Using PET-MAD-S 1.6 in UPET, we search for the biaxial strain in its plane at which the maximum zone-centre phonon frequency without LO shift of MoS2 (single layer) equals 423.33 cm⁻¹ within 1.00 cm⁻¹. The available settings are limited to 0, +1.5, +3 and +4.5 %.

Starting at 0 % gives 435.45 cm⁻¹. Result of the first run: too high, at the end of the range of settings. The search therefore continues on the one remaining side, with +3 %, which gives 420.54 cm⁻¹. Between 0 % and +3 % lies the target, so we run at +1.5 %. It gives 426.89 cm⁻¹. The target of 423.33 cm⁻¹ lies between the results for +1.5 % and +3 %, which are neighbouring settings, but neither result is within tolerance. The closest is +3 %, with 420.54 cm⁻¹. A straight line between the two results reaches the target at about +2.3 %.